## Looking through crystals of three elements for a set maximum zone-centre phonon frequency without LO shift

Among 11 crystals of three elements, we look for a maximum zone-centre phonon frequency without LO shift of 188.61 cm⁻¹, within 20.00 cm⁻¹. Calculations with rev-vdW-DF2 in VASP handle one candidate at a time.

The following table lists the known mean atomic mass of each candidate:

```json
[
  {"candidate": "MgPbS2", "structure": "R3m", "mean atomic mass (u)": 73.91},
  {"candidate": "ZnHgSe2", "structure": "P-3m1", "mean atomic mass (u)": 105.98},
  {"candidate": "As2Te2Se", "structure": "R-3m", "mean atomic mass (u)": 96.80},
  {"candidate": "HfPbO3", "structure": "P4mm", "mean atomic mass (u)": 86.74},
  {"candidate": "GaBN2", "structure": "Pmma", "mean atomic mass (u)": 27.14},
  {"candidate": "GePbO2", "structure": "P4/nmm", "mean atomic mass (u)": 77.96},
  {"candidate": "GePBr", "structure": "P6_3mc", "mean atomic mass (u)": 61.17},
  {"candidate": "GePbC2", "structure": "P-6m2", "mean atomic mass (u)": 75.96},
  {"candidate": "MoSnS4", "structure": "P-3m1", "mean atomic mass (u)": 57.15},
  {"candidate": "PbTiO3", "structure": "P4mm", "mean atomic mass (u)": 60.61},
  {"candidate": "GeSnS2", "structure": "Pmc2_1", "mean atomic mass (u)": 63.86}
]
```

Past calculations on crystals of three elements point to a trend. A higher mean atomic mass mostly comes with a lower maximum zone-centre phonon frequency without LO shift. This guides the choice of candidates. First up is MgPbS2, with a result of 329.76 cm⁻¹. That is too high, so the next candidate should have a higher mean atomic mass. The choice is HfPbO3, whose mean atomic mass is 86.74 u. It gives 561.14 cm⁻¹. With HfPbO3, the value went the wrong way. The mean atomic mass clearly does not tell the whole story. We continue. Since the value is too high, the next candidate should have a higher mean atomic mass. That is ZnHgSe2, at 105.98 u, and it yields 182.79 cm⁻¹. This crystal is the one the search was looking for.